The aim was to find the share of Te replaced by S that brings the density of Ba2GeTe2Se2 (P2_1/m) to 4.56 g/cm³, within a tolerance of 0.03 g/cm³, on the basis of r2SCAN calculations carried out in VASP. Runs can be carried out only at 0, 25, 50, 75 and 100 %, with no intermediate settings.

We began at 25 %, which yields 5.03 g/cm³. With the value above the target and only one point available, we added a run at 75 %, which yields 4.69 g/cm³. The linear estimate based on the last two runs is about 94 %, and the closest setting that can be used, 100 %, gives 4.55 g/cm³. This value is within the tolerance, so the search ends after three runs.